### A search over the biaxial strain in the (110) plane for a given density of Al3GaIn2P6 (P-4m2)

Using GFN1-xTB in tblite, we searched for the biaxial strain in the (110) plane at which the density of Al3GaIn2P6 (P-4m2) equalled 3.470 g/cm³ within 0.005 g/cm³. Only -3, -2, -1 and 0 % were open to calculation, so the answer had to be chosen from among these values.

At -1 %, the first calculation gave 3.433 g/cm³. The result so far was too low. Since stretching a crystal usually lowers its density, the next run used -2 %, which gave 3.467 g/cm³. The value was within the tolerance of the target, which ended the search.